The question is which of 11 crystals that contain aluminium reaches a formation energy of -0.288 eV/atom, with a tolerance of 0.020 eV/atom. PET-OMAD-S calculations in UPET 0.3.1 test one candidate at a time. Earlier calculations supply the mean nearest-neighbour distance for all candidates, which are listed here.

| candidate | structure | mean nearest-neighbour distance (Å) |
|---|---|---|
| AlGaIn8As4P6 | P1 | 2.4994 |
| MgAl7 | R-3m | 2.8392 |
| La2AlPtGe2 | Imm2 | 2.7064 |
| Al2InSbP2 | Cm | 2.4393 |
| HfNbAl6 | Cmmm | 2.7305 |
| Al5Hg | P-6m2 | 2.8589 |
| Al4Sb2AsP | Cm | 2.4745 |
| Al3Ga3Sb2As4 | P3m1 | 2.4878 |
| AlIn3As4 | Cm | 2.5452 |
| Al5GaAs2P4 | Pm | 2.3784 |
| Al4Ga3InAs2P6 | Cm | 2.3830 |

For crystals that contain aluminium, earlier results show that the formation energy is mostly higher when the mean nearest-neighbour distance is larger, so the next candidate is chosen with that in mind.

1. The first candidate is AlGaIn8As4P6, and its formation energy comes out as -0.235 eV/atom.
2. That is too high, so a crystal with a smaller mean nearest-neighbour distance comes next: Al4Sb2AsP, with 2.4745 Å. It gives -0.278 eV/atom.

This crystal is the one that was looked for, so the search ends here.